### A search by longitudinal speed of sound among crystals of space group R3m

Which of 13 crystals of space group R3m has a longitudinal speed of sound of 5.567 km/s, within 0.100 km/s? We calculate the longitudinal speed of sound with GFN1-xTB in tblite, one candidate at a time. For every candidate, we already know the mean atomic mass, listed here:

| candidate | mean atomic mass (u) |
|---|---|
| In2AsP | 83.9 |
| Al5As2P3 | 37.8 |
| AlGa4As5 | 68.0 |
| In5As2P3 | 81.7 |
| Al2GaIn2P5 | 50.8 |
| In5As3P2 | 86.1 |
| AlIn4P5 | 64.1 |
| B5As2P3 | 29.7 |
| Si4Ge7Sn3 | 69.8 |
| Si9Sn | 37.1 |
| Al4GaAs4P | 50.8 |
| Al8As4P3N | 38.9 |
| Ga5As2P3 | 59.1 |

Among crystals of space group R3m, a higher mean atomic mass mostly goes with a lower longitudinal speed of sound, as earlier results show. The search uses this to choose its candidates. A first calculation for In5As2P3 yields 4.173 km/s. This is too low, so the next candidate has a lower mean atomic mass: AlIn4P5, with 64.1 u. It gives 4.961 km/s. The value falls short, so the search moves to a lower mean atomic mass. Ga5As2P3, at 59.1 u, returns 5.104 km/s. Joining the last two results by a straight line, we expect the target at a mean atomic mass of about 42.9 u. Al8As4P3N, at 38.9 u, lies nearest and gives 5.846 km/s. A higher mean atomic mass should bring the value down, so we try Al2GaIn2P5 (50.8 u) and find 5.556 km/s. With this result, the search has found the crystal it needs.